Which of 14 crystals of space group Pm-3m has a maximum zone-centre phonon frequency without LO shift of 390.93 cm⁻¹, within 20.00 cm⁻¹? The maximum zone-centre phonon frequency without LO shift is calculated for one candidate at a time, with PBEsol in the unnamed plane-wave code. Earlier calculations report the bulk modulus for all candidates. The values are collected in the following table.

| candidate | bulk modulus (GPa) |
|---|---|
| Sr3MgO | 34 |
| HfTa3C4 | 322 |
| Zr3HfCN3 | 266 |
| Sr3ZnO | 38 |
| In8Ag3Au | 59 |
| Sc3AgN | 115 |
| Sc3NbN4 | 248 |
| In4Se3S | 60 |
| Y3CuN | 90 |
| Ca3ZnO | 51 |
| Sc3HfN4 | 236 |
| Ba3ZnO | 33 |
| CoPd3Si8 | 153 |
| Ca3GeAs | 35 |

Earlier results for crystals of space group Pm-3m show a trend. Those with a higher bulk modulus mostly have a higher maximum zone-centre phonon frequency without LO shift. We use this to guide the choice. The first candidate is Sr3ZnO. Its maximum zone-centre phonon frequency without LO shift comes out at 224.83 cm⁻¹. The result is below the target. The next choice is CoPd3Si8, with a higher bulk modulus of 153 GPa. It gives 395.94 cm⁻¹. This matches the target of 390.93 cm⁻¹. The search stops with this crystal.